Which of 15 crystals of space group P-3m1 has a maximum zone-centre phonon frequency without LO shift of 241 cm⁻¹, within 20 cm⁻¹? The maximum zone-centre phonon frequency without LO shift is calculated with PBEsol in Quantum ESPRESSO, one candidate at a time. The table below gives the mean nearest-neighbour distance of every candidate, taken from earlier calculations.

| candidate | mean nearest-neighbour distance (Å) |
|---|---|
| ScAl2InO6 | 1.92 |
| SrCa2F6 | 2.35 |
| SrCd2As2 | 2.80 |
| SrAg2S2 | 2.67 |
| Pb6SeS5 | 2.96 |
| SrMg2N2 | 2.27 |
| MgZn2O3 | 2.12 |
| AlInCu2O4 | 1.89 |
| Sc2AlN3 | 2.15 |
| SrCa2Te3 | 3.18 |
| CaCd2As2 | 2.76 |
| SrCa2N2 | 2.46 |
| SrZn2N2 | 2.21 |
| Sc2GaN3 | 2.18 |
| CaZn2N2 | 2.15 |

The search relies on a trend seen in earlier results for crystals of space group P-3m1. Those with a larger mean nearest-neighbour distance mostly have a lower maximum zone-centre phonon frequency without LO shift. The search starts with SrZn2N2, which gives 459 cm⁻¹. Too high. The search moves to a larger mean nearest-neighbour distance and takes CaCd2As2 (2.76 Å). Its result is 185 cm⁻¹. A linear estimate through the last two points gives a mean nearest-neighbour distance of about 2.65 Å. The nearest candidate still untried is SrAg2S2, at 2.67 Å, and it gives 260 cm⁻¹. That matches the target of 241 cm⁻¹, so this is the crystal sought. The search stops here.